This part looks for the share of Se replaced by S that gives Zn2AlAgSe4 (I-42m) a maximum zone-centre vibration frequency of 439.9 cm⁻¹, within 3.0 cm⁻¹. All runs use r2SCAN in the unnamed code. We can only run the calculation at 0, 25, 50, 75 and 100 %.

We start at 100 %, which gives 446.7 cm⁻¹.
A first run at the outermost setting gave a value that was too high. The only way to go from there is toward the other end, so we tried 75 % next and got 439.2 cm⁻¹.
That is within the tolerance, so the search stops here.
An interpolation between the runs suggests that exactly 439.9 cm⁻¹ corresponds to about 77.3 %.